Our question is simple to state: what biaxial strain in the (0001) plane brings the in-plane stress of Mg2GeO4 (P-3m1) to 1.1 GPa, to within 0.2 GPa? Calculations with PBE in CP2K 2026.2 will tell us. Runs are available at -1, -0.5, +0.5 and +1 % and at no other settings.

Our starting point is -1 %, which gives -2.1 GPa.

Our current value is too low. Because more stretching needs more tensile stress, the next run uses +0.5 %, and the result is 1.0 GPa.

That is within the tolerance, and no further runs are needed.